**Target volume per atom in crystals of space group Pm**

Which of 14 crystals of space group Pm has a volume per atom of 14.29 Å³, within 0.70 Å³? We calculate the volume per atom for one candidate at a time with PBE in VASP 6.6.1.

The mean atomic mass is already known for each candidate:

```
candidate,mean atomic mass (u)
ZrSi2GeO8,29.00
InCuAg5Sn,104.55
Ni7PdSi4Ge4,57.51
Ga2In2SbAs3,89.45
Sc3Al3In2N8,34.84
Al2Ga2AsP3,45.16
Cs3TlPb4Br12,119.54
Ga3InAs2N2,62.73
Si3Ge5,55.93
Ta3B3N8,49.10
AlGa5As3P3,57.77
Zn3Ga2Pt3,115.10
Mg3Zn4CdSe8,67.41
In3CoAg2Sn2,107.07
```

Earlier results for crystals of space group Pm show that those with a higher mean atomic mass mostly have a larger volume per atom. This guides the choice.

First we calculate Al2Ga2AsP3. The volume per atom is 21.52 Å³. Too high. We pick a candidate with a lower mean atomic mass, ZrSi2GeO8 (29.00 u). The result is 9.68 Å³. The last two results give a linear estimate: a mean atomic mass of about 35.29 u. Of the candidates left, Sc3Al3In2N8 is closest, at 34.84 u. It gives 13.28 Å³. No crystal was found. The mean atomic mass of the wanted crystal is expected to lie between 34.84 u and 45.16 u, given the results and the rule that guided the search. None of the remaining candidates falls there. The nearest value came from Sc3Al3In2N8: 13.28 Å³. The search used three runs in total.